We ask at which pressure the volume per atom of Sr2ZrHfO6 (P4/mmm) reaches 12.8 Å³, within 0.1 Å³, and answer with PET-OMat-S+D3(BJ) calculations in UPET. Runs are available at 0, 5, 10 and 20 GPa and at no other setting.

Our first run uses 0 GPa and returns 14.1 Å³. It is known that pressure lowers the volume per atom. As the present result is too high, the search continues with 5 GPa and finds 13.7 Å³. A straight line through the two latest points meets the target near 16.2 GPa. At 20 GPa, the closest available setting, we obtain 12.8 Å³. This is within the tolerance, so the search ends.